Goal: find a crystal among 11 films with (100) faces with an ionisation energy of 4.58 eV ± 0.10 eV. Each candidate gets its own PBE run in VASP.

From earlier calculations, the mean nearest-neighbour distance of each candidate is already known:

```json
[
  {"candidate": "HfO2(100)", "crystal structure": "P4_2/nmc", "film": "7.2 Å", "mean nearest-neighbour distance (Å)": 2.02},
  {"candidate": "Sr3Cd3Ge3Te8Se4(100)", "crystal structure": "–", "film": "13 Å, Se at the surface", "mean nearest-neighbour distance (Å)": 2.70},
  {"candidate": "Pb5Te4Se(100)", "crystal structure": "C2/m", "film": "6.6 Å", "mean nearest-neighbour distance (Å)": 2.98},
  {"candidate": "KLaPdO3(100)", "crystal structure": "C2/m", "film": "13.0 Å", "mean nearest-neighbour distance (Å)": 2.24},
  {"candidate": "HfTiO4(100)", "crystal structure": "I-4m2", "film": "3.9 Å", "mean nearest-neighbour distance (Å)": 1.90},
  {"candidate": "VAlO4(100)", "crystal structure": "I-4m2", "film": "5.5 Å", "mean nearest-neighbour distance (Å)": 1.77},
  {"candidate": "Cs2SnCl6(100)", "crystal structure": "Fm-3m", "film": "3.8 Å", "mean nearest-neighbour distance (Å)": 2.71},
  {"candidate": "Cd3TeSeS(100)", "crystal structure": "Imm2", "film": "6.6 Å", "mean nearest-neighbour distance (Å)": 2.62},
  {"candidate": "Al2GaIn2Sb5(100)", "crystal structure": "Imm2", "film": "4.5 Å", "mean nearest-neighbour distance (Å)": 2.69},
  {"candidate": "CdPbTe2(100)", "crystal structure": "Pmn2_1", "film": "4.6 Å", "mean nearest-neighbour distance (Å)": 2.99},
  {"candidate": "Ag3BrCl2(100)", "crystal structure": "Immm", "film": "8.0 Å", "mean nearest-neighbour distance (Å)": 2.66}
]
```

Earlier results for films with (100) faces show that those with a larger mean nearest-neighbour distance mostly have a lower ionisation energy. That guides which candidate to try.

Sr3Cd3Ge3Te8Se4(100) goes first and comes out at 5.39 eV. Too high. Going to a larger mean nearest-neighbour distance, I picked Pb5Te4Se(100) (2.98 Å), which gives 4.56 eV. This result fits, so this crystal is the answer and the search ends.